The elastic constant C44 as a search criterion across crystals that contain magnesium

This search covers 12 crystals that contain magnesium. We seek an elastic constant C44 of 50.6 GPa within 2.0 GPa. Each candidate is calculated in turn with SevenNet-l3i5 in SevenNet. Known values of formation energy from earlier calculations:

```
candidate	formation energy (eV/atom)
MgZn3Si4N8 (R-3m)	-0.50
MgAlInO4 (R3m)	-2.40
MgAl4CuO8 (F-43m)	-2.62
MgBeGe2As4 (I-4)	-0.20
NaNdMgHg (F-43m)	-0.14
MgCd4O5 (P6_3mc)	-1.30
Mg2Ge3O8 (P6_3mc)	-1.98
MgCdSn2O6 (R3)	-1.75
MgZn3Se2S2 (R3m)	-0.91
MgMn2Ni4Si (R-3m)	-0.29
Mg2HfTiO6 (P4/mmm)	-2.54
CaMgGe (half-Heusler)	-0.50
```

In earlier results for crystals that contain magnesium, a lower elastic constant C44 mostly comes with a higher formation energy. Candidates are chosen with this in mind. First, CaMgGe: the elastic constant C44 is 24.9 GPa. Since this is too low, a crystal with a lower formation energy is taken next: MgCdSn2O6, with a formation energy of −1.75 eV/atom, which gives 42.9 GPa. Linear estimate: a formation energy of about −2.28 eV/atom. Nearest remaining candidate: MgAlInO4, at −2.40 eV/atom. Result: 64.1 GPa. A straight line through the last two results puts the target at a formation energy of about −1.99 eV/atom. Of the remaining candidates, Mg2Ge3O8 comes nearest, at −1.98 eV/atom. It gives 49.9 GPa. This is the crystal sought. In total, four runs were made.